## Adjusting the density of CdO (rock salt) by varying the strain along [001] under uniaxial stress

Target: a density of 8.061 g/cm³ for CdO (rock salt), within 0.004 g/cm³, reached by adjusting the strain along [001] under uniaxial stress. Method: vdW-DF3-opt2, in Quantum ESPRESSO 7.5. We can perform runs at -4.5, -3, -1.5 and 0 %, but at no other settings.

Starting at 0 %, the result is 8.026 g/cm³. The present result is too low, and stretching a crystal usually lowers its density. This points to −3 % as the next setting. There the value comes out at 8.091 g/cm³. The last two runs, joined by a straight line, point to roughly −1.6 %. The closest setting that can be used is −1.5 %, and it yields 8.061 g/cm³. The result lies close enough to the target of 8.061 g/cm³, and the search stops after three runs.